This search concerns Ga5InN6 (Cm): which biaxial strain in the (001) plane gives a minimum direct gap of 1.12 eV, within 0.01 eV? Each run is a PBE calculation in VASP. We can only run the calculations at -2, -1, 0, +1 and +2 %.

We start at 0 % and get 1.09 eV. Too low so far. To learn which way to move, we add a run at +2 %, which gives 0.95 eV. Wrong direction. Going to the other side, at −2 %, gives 1.15 eV. A straight line through the last two runs reaches the target at about −1.4 %. The nearest available setting is −1 %, which gives 1.12 eV. That is within the tolerance, and the search ends after four runs.